# Screening of crystals that contain indium by effective hole mass

Sought: a crystal among 10 crystals that contain indium whose effective hole mass is 0.560 mₑ, within 0.030 mₑ. The effective hole mass is obtained with r2SCAN in the unnamed plane-wave code, for one candidate at a time.

The following table lists the candidates together with their minimum direct gap, taken from earlier calculations.

| candidate | structure | minimum direct gap (eV) |
|---|---|---|
| GaInS3 | R3c | 0.99 |
| Ba3In2O6 | I4/mmm | 1.97 |
| AlGaInSb3 | Cm | 0.68 |
| LiMg2InS4 | I-42m | 3.29 |
| AlGa2InP4 | Amm2 | 1.73 |
| AlGa3InN5 | R3m | 1.17 |
| AlGaIn2S6 | R3 | 1.69 |
| VInO4 | Cmmm | 0.93 |
| GaIn4AsP4 | R3m | 0.50 |
| Al2In2BiP3 | Amm2 | 0.44 |

Earlier results for crystals that contain indium show that those with a larger minimum direct gap mostly have a larger effective hole mass. This was used to guide the choice of candidates.

First, Al2In2BiP3 is calculated, giving an effective hole mass of 0.151 mₑ.

With the result too low, AlGa3InN5 is taken next, as its minimum direct gap of 1.17 eV is larger. It gives 0.557 mₑ.

The target 0.560 mₑ is thereby met, so this crystal was taken as the one looked for.